The target for Al2CoNi2Ge (P4mm) is a uniaxial stress of −2.177 GPa, within 0.400 GPa. The setting to find is the strain along [110] under uniaxial stress, and PBE calculations in VASP 6.6.1 are used for it. The choice is limited to -2.4, -1.2, +1.2 and +2.4 %. Settings in between can't be run.

We start at +1.2 % and get 1.886 GPa. We are too high at the moment. Since more stretching needs more tensile stress, −2.4 % is the sensible next step. It comes out at −4.024 GPa. Going by a straight line through the last two results, the target should be near −1.3 %. At −1.2 %, the nearest setting, we get −1.987 GPa. Good enough. The search is finished.

All runs described above, in the order they were made:

| strain (%) | uniaxial stress (GPa) |
|---|---|
| 1.2 | 1.886 |
| −2.4 | −4.024 |
| −1.2 | −1.987 |